At which biaxial strain in the (111) plane does the minimum direct gap of Li2Se (antifluorite) reach 3.097 eV, give or take 0.010 eV? Calculations with LDA in Elk 10.4.9 can answer that. The structures themselves were not relaxed in these calculations. That step had been done earlier with PBEsol. Runs are possible at -2, -1, 0, +1 and +2 %, and at no other settings.

At 0 %, the first calculation comes out at 3.312 eV. That lies above the target. To see which way to go, a second run is made at +2 %, and it gives 3.097 eV. That is close enough, and the search ends.